### A search through crystals that contain sulfur for a specific density

Out of 13 crystals that contain sulfur, the goal is one with a density of 5.89 g/cm³, within 0.20 g/cm³. Candidates are calculated one after another with rev-vdW-DF2 in VASP 6.6.1.

Here are the candidates with their mean atomic mass, which is known beforehand.

```
candidate          mean atomic mass (u)
GaS (P6_3/mmc)                       51
WS2 (R3m)                            83
EuS (zinc blende)                    92
SmS (zinc blende)                    91
GdS (rock salt)                      95
ZrS (rock salt)                      62
GeS (Pnma)                           52
HgS (zinc blende)                   116
ZrS2 (CdI2 type)                     52
HfS2 (CdI2 type)                     81
TaS2 (CdI2 type)                     82
HgS (P3_221)                        116
SnS2 (CdI2 type)                     61
```

A rule of thumb from earlier work on crystals that contain sulfur: where the mean atomic mass is higher, the density is mostly higher. This guides the choice here.

The first candidate is HgS (P3_221), and its density comes out at 8.00 g/cm³. We are above the target, so I chose WS2, which has a lower mean atomic mass (83 u). The calculation gives 7.63 g/cm³. That is too high, so the next candidate should have a lower mean atomic mass: SnS2, with 61 u. It gives 4.37 g/cm³. The result is below the target, so I moved to a crystal with a higher mean atomic mass, namely TaS2 (82 u). That gives 7.10 g/cm³. The result is above the target, so I moved to a crystal with a lower mean atomic mass, namely ZrS (62 u). That gives 5.79 g/cm³. So this crystal is the one, found after five runs.